Here the task is to find the biaxial strain in the (100) plane that brings the band gap of Ba2ZrTiO6 (Amm2) to 4.334 eV, with a tolerance of 0.010 eV. The runs are done with HSEsol in the unnamed plane-wave code. I should add that the structures themselves were relaxed earlier with PBE, not with the method used for these values. The runs I have available cover -2, -1, 0, +1 and +2 % and nothing in between.

My first calculation is at 0 %. It gives 4.272 eV. This falls short of the target. To see which way the value moves, I add a run at −1 % and get 4.207 eV. If the value changed linearly, the target would be reached at about +1.0 %. The closest available setting is +1 %. It gives 4.338 eV. The result lies within the tolerance of the target, so I am done after three runs.